The question is at which biaxial strain in the (001) plane the band gap of ZrO2 (P4_2/nmc) reaches 3.52 eV, within 0.03 eV. I answered it with vdW-DF-cx calculations in SIESTA 5.4.2. Settings other than -2, -1, 0, +1 and +2 % cannot be run.

The first setting is 0 %. The result is 3.92 eV.

The value is too high. With only one run the direction is unknown, so I tried +2 %, which gives 3.51 eV. That is close enough to 3.52 eV, so no further runs are needed.